To find which of 13 films with (11-20) faces has a surface energy of 0.87 J/m² within 0.06 J/m², calculations with PET-OMAD-S+D3(BJ) in UPET 0.3.1 were carried out candidate by candidate.

The following table gives the mean nearest-neighbour distance of the candidates, taken from earlier calculations.

```
candidate          crystal structure   film  mean nearest-neighbour distance (Å)
Sc2AlInN4(11-20)                P3m1  8.7 Å                                1.978
MgZnSeS(11-20)                   R3m  8.0 Å                                2.329
MgZnHgS3(11-20)                 P3m1  4.0 Å                                2.282
AlGa2As2P(11-20)                P3m1  4.0 Å                                2.353
Al2InSb3(11-20)                 P3m1  4.4 Å                                2.650
Ga2InAs2P(11-20)                P3m1  4.0 Å                                2.390
MgGeSe3(11-20)                   R3c  9.9 Å                                2.431
GaCuTeS(11-20)                   R3m  6.0 Å                                2.295
InN(11-20)                  wurtzite  7.2 Å                                2.094
Hg5Te2Se2S(11-20)                R3m  8.8 Å                                2.601
GaInN2(11-20)                   R-3m  7.9 Å                                2.085
ZnCdTeSe(11-20)                 P3m1  4.3 Å                                2.477
AlGa4Sb5(11-20)                  R3m  8.7 Å                                2.625
```

Among films with (11-20) faces, a larger mean nearest-neighbour distance has been found in earlier results to go mostly with a lower surface energy, and the choice of candidates was guided accordingly.

The search was begun with Ga2InAs2P(11-20), for which 0.76 J/m² was obtained. This result is too low, so a candidate with a smaller mean nearest-neighbour distance was taken next: AlGa2As2P(11-20), with a mean nearest-neighbour distance of 2.353 Å. It gave 0.89 J/m². Since the result corresponds to the target of 0.87 J/m², this crystal was taken as the one sought.